We have 11 crystals of space group Pm. We look for one with a degree of spin polarisation near the Fermi level of 60 %, within 2 %. Each candidate is calculated separately with PBEsol, using SIESTA 5.4.2.

We start from the mean atomic mass, which is known for all candidates:

| candidate | mean atomic mass (u) |
|---|---|
| Co2Pd3Pt2Si | 106.92 |
| CoNi3Ag2Sn2 | 86.02 |
| HfTiCr2N2 | 59.73 |
| VNi2PtSi4 | 59.47 |
| Co6NiRu | 64.17 |
| MnCo2Pd5 | 88.11 |
| MnNiB2P2 | 32.87 |
| MnFe4Co3 | 56.89 |
| V2NiPt3Si2 | 100.25 |
| Co6NiPd | 64.84 |
| Co2Pd5Pt | 105.63 |

For crystals of space group Pm, earlier results link the two properties: a higher mean atomic mass mostly comes with a higher degree of spin polarisation near the Fermi level. This tells us which candidate to try. For V2NiPt3Si2, the first candidate, we get 7 %. The value is below the target. The next candidate should have a higher mean atomic mass. We take Co2Pd3Pt2Si, whose mean atomic mass is 106.92 u. The result is 59 %. This crystal is the one we were looking for.